AlAs (zinc blende): share of As replaced by P required for a target mean nearest-neighbour distance

At which share of As replaced by P does the mean nearest-neighbour distance of AlAs (zinc blende) come to 2.4036 Å, within 0.0040 Å? This is determined with r2SCAN in GPAW 26.7.0. Computations were restricted to 0, 25, 50, 75 and 100 %.

The first run, at 0 %, gives 2.4609 Å. With the first run at an end of the range and its value too high, the remaining candidates all lie on one side. 25 % comes next and yields 2.4183 Å. Continuing in the same direction to 50 % gives 2.4035 Å, as the last step was not large enough. The result matches the target of 2.4036 Å within tolerance, and no further runs are needed.